Selecting one of the crystals of four elements by its maximum zone-centre phonon frequency without LO shift

This experiment searches 10 crystals of four elements for a maximum zone-centre phonon frequency without LO shift of 507.5 cm⁻¹, with a tolerance of 20.0 cm⁻¹. The maximum zone-centre phonon frequency without LO shift of each candidate is obtained separately with SevenNet-l3i5 in SevenNet 0.13.0.

Values of mean nearest-neighbour distance from earlier calculations are given for all candidates in the table below.

| candidate | mean nearest-neighbour distance (Å) |
|---|---|
| ScTaSn2O6 (Fm-3m) | 2.18 |
| CaSn2PbO6 (Pmm2) | 2.14 |
| NaLaIrO4 (I4mm) | 2.09 |
| MgZn2SeS2 (P3m1) | 2.39 |
| Hf2TiNbN4 (I-4m2) | 2.21 |
| SiGeAs2O (Cc) | 2.00 |
| LaAlNiSb (Pmn2_1) | 2.69 |
| CoNiSiGe (Pmn2_1) | 2.31 |
| NbVWSi6 (P2) | 2.52 |
| Al4CoNi2Ir (Pmmm) | 2.51 |

Within crystals of four elements, the mean nearest-neighbour distance and the maximum zone-centre phonon frequency without LO shift have so far tended to move in opposite directions, those with a larger mean nearest-neighbour distance mostly having a lower maximum zone-centre phonon frequency without LO shift. This informs the selection. The search starts with Al4CoNi2Ir, which gives 397.6 cm⁻¹. Too low. Moving to a smaller mean nearest-neighbour distance, the search takes MgZn2SeS2, whose mean nearest-neighbour distance is 2.39 Å, and obtains 344.0 cm⁻¹. The outcome for MgZn2SeS2 runs counter to the expected tendency. Clearly more than the mean nearest-neighbour distance matters here. The search is continued. Since the value lies below the target, ScTaSn2O6 is chosen for its smaller mean nearest-neighbour distance of 2.18 Å. Its result is 826.5 cm⁻¹. Joining the two latest results by a straight line places the target near a mean nearest-neighbour distance of 2.32 Å. CoNiSiGe, with 2.31 Å, is the nearest remaining candidate and yields 386.4 cm⁻¹. A straight line through the last two results puts the target at a mean nearest-neighbour distance of about 2.27 Å. Of the remaining candidates, Hf2TiNbN4 (2.21 Å) comes nearest, and it gives 515.7 cm⁻¹. This crystal is therefore the one sought, and no further candidates are examined.